# Finding the share of Al replaced by Ti that gives AlRu (CsCl type) a chosen lattice parameter a

We want to know at which share of Al replaced by Ti the lattice parameter a of AlRu (CsCl type) comes to 2.9764 Å, allowing a deviation of 0.0030 Å. Calculations with PBEsol in Quantum ESPRESSO give the answer. Calculations are available at 0, 25, 50, 75 and 100 % and at no other settings.

The search begins with a run at 75 %, which gives 3.0250 Å. The value is above the target. With only one run, the direction is not yet known, so we try 50 % next, which gives 3.0084 Å. The last two runs define a straight line, which crosses the target at about 2 %. At 0 %, the nearest available setting, the result is 2.9758 Å. That is close enough to 2.9764 Å, and no further runs are needed.